A crystal with a chosen formation energy, picked from crystals that contain lanthanum

Among 16 crystals that contain lanthanum, which one has a formation energy of −2.97 eV/atom, within 0.10 eV/atom? PBE calculations in VASP 6.6.1 are run for one candidate at a time.

Known mean atomic mass for each candidate:

| candidate | structure | mean atomic mass (u) |
|---|---|---|
| CaLaSn2O6 | R32 | 51 |
| KLaTi2O6 | Fm-3m | 37 |
| Cs2RbLaCl6 | Fm-3m | 70 |
| La3Mn3Sn4 | Fdd2 | 106 |
| La5Zn11Fe4Ni2 | Cmmm | 80 |
| La5Si3 | I4/mcm | 97 |
| LaCoP4 | Pbam | 54 |
| LaVBN | P4/nmm | 54 |
| LaZr3Si4 | Pm | 66 |
| LaZnCo | Pnma | 88 |
| LaMoSb3 | Pbcm | 120 |
| CaLaTi2O6 | Fm-3m | 37 |
| La2CoNi2 | Cmce | 91 |
| La2MnAlO6 | R-3 | 46 |
| LaNi2Pt3 | Cmmm | 140 |
| La2Ni4Ge3P | P4mm | 76 |

Trend for crystals that contain lanthanum: higher mean atomic mass, mostly higher formation energy. Used to guide the search.

Run 1 is LaCoP4. Its formation energy comes out as −0.53 eV/atom. Above the target. A lower mean atomic mass is needed, so KLaTi2O6 comes next, with 37 u. Its result is −3.01 eV/atom. This is the one that was looked for, with the target of −2.97 eV/atom met.